Here we have 14 crystals of space group Amm2 that contain silver, and we look for one with a formation energy of 0.17 eV/atom, within 0.03 eV/atom. The formation energy is calculated for one candidate at a time with PBEsol in VASP. Here is the volume per atom for each candidate, as found in earlier calculations:

| candidate | volume per atom (Å³) |
|---|---|
| NiCu2Ag3Sb2 | 16.3 |
| NaTa2AgO6 | 12.3 |
| Ag5PS4I2 | 23.0 |
| InAg7Au2Sn2 | 18.6 |
| Sc3CdAg2Sn3 | 21.2 |
| AlGa7Ag4 | 18.9 |
| AgAu2Sn | 18.4 |
| CuAg4AuSn2 | 17.6 |
| Ni2CuAg3 | 13.7 |
| Na2NbAg4BiTe8 | 34.0 |
| NiCu2Ag3Sn2 | 15.9 |
| Ni2CuAg | 12.2 |
| Ga4Ag3 | 17.2 |
| Ag5PS4Cl2 | 20.5 |

To choose well, we use what earlier results show for crystals of space group Amm2 that contain silver, namely that a larger volume per atom mostly comes with a lower formation energy. The first candidate is Ag5PS4I2, which gives -0.22 eV/atom. We are below the target, which points to a smaller volume per atom. The next candidate is AlGa7Ag4, with a volume per atom of 18.9 Å³, and it gives 0.01 eV/atom. A linear estimate based on the last two results points to a volume per atom of about 16.0 Å³. We pick NiCu2Ag3Sn2, whose volume per atom of 15.9 Å³ is nearest among the remaining crystals, and get 0.02 eV/atom. Since the result is too low, the next candidate should have a smaller volume per atom. We take Ni2CuAg3 (13.7 Å³) and get 0.18 eV/atom. This crystal matches the target of 0.17 eV/atom, so we are done after four runs.